### The mean nearest-neighbour distance of crystals of space group P6_3/mmc: a search for a set value

Which of 12 crystals of space group P6_3/mmc has a mean nearest-neighbour distance of 2.32 Å, within 0.02 Å? We calculate the mean nearest-neighbour distance for one candidate at a time, with PBEsol in the unnamed plane-wave code.

The known values of the mean atomic mass are these:

```
candidate  mean atomic mass (u)
Co2Si                      48.7
InGeP                      72.8
Sc2BiP                     82.5
ZnWN2                      69.3
HfCr2                      94.2
Ag3Pd                     107.5
Ti2AlB                     33.4
Ni2Si                      48.5
Nb4MnS8                    52.5
TiCr2                      50.6
ScInO3                     41.6
ZrCr2                      65.1
```

Earlier results hold a useful hint for crystals of space group P6_3/mmc. Those with a higher mean atomic mass tend to have a larger mean nearest-neighbour distance. So the mean atomic mass guides the search.

Our first choice is ScInO3. The calculated mean nearest-neighbour distance is 2.08 Å. Too low. We need a higher mean atomic mass, so we take ZrCr2 (65.1 u). It gives 2.60 Å. Linear estimate puts the mean atomic mass at about 52.4 u, so Nb4MnS8 (52.5 u) is next. It gives 2.40 Å. The straight line through the last two results reaches the target at a mean atomic mass of about 47.5 u, and Ni2Si (48.5 u) is closest among those left. It gives 2.31 Å. So this is the crystal we were looking for.